## The maximum zone-centre phonon frequency without LO shift of crystals of three elements and how to select by it

Using PBEsol calculations in VASP 6.6.1, one crystal at a time, we look among 15 crystals of three elements for a maximum zone-centre phonon frequency without LO shift of 609.02 cm⁻¹, within 30.00 cm⁻¹.

We start from what earlier calculations have already established, namely the mean nearest-neighbour distance of each candidate, given in the table that follows.

| candidate | mean nearest-neighbour distance (Å) |
|---|---|
| Na2HgSe2 (I4/mmm) | 2.66 |
| B3As2P (Imm2) | 1.99 |
| TiTaC (P3m1) | 2.14 |
| MnInNi2 (Heusler) | 2.58 |
| Na3SbS4 (I-43m) | 2.57 |
| Zn3CdS4 (Pm) | 2.34 |
| VInO4 (I4_1/a) | 1.82 |
| ZrVN2 (P4/mmm) | 2.18 |
| Ti2InC (P6_3/mmc) | 2.33 |
| TaWN (P4/nmm) | 2.18 |
| B3PN2 (Imm2) | 1.64 |
| Cu2CN2 (I4/mmm) | 1.58 |
| BiOF (R-3m) | 2.33 |
| Ti2VC3 (Immm) | 2.10 |
| NaInCl4 (R-3m) | 2.65 |

For crystals of three elements, earlier results indicate that mean nearest-neighbour distance and maximum zone-centre phonon frequency without LO shift mostly run against each other. A larger mean nearest-neighbour distance tends to mean a smaller value of maximum zone-centre phonon frequency without LO shift, and we let this steer the search.

1. For MnInNi2, our first candidate, the result is 230.30 cm⁻¹.
2. The value lies below the target, so the next candidate should have a smaller mean nearest-neighbour distance. We take BiOF, with 2.33 Å, and obtain 474.20 cm⁻¹.
3. We are below the target and therefore move to a smaller mean nearest-neighbour distance. For ZrVN2, at 2.18 Å, we find 584.67 cm⁻¹.

We have therefore found the crystal we were looking for, after three runs in total.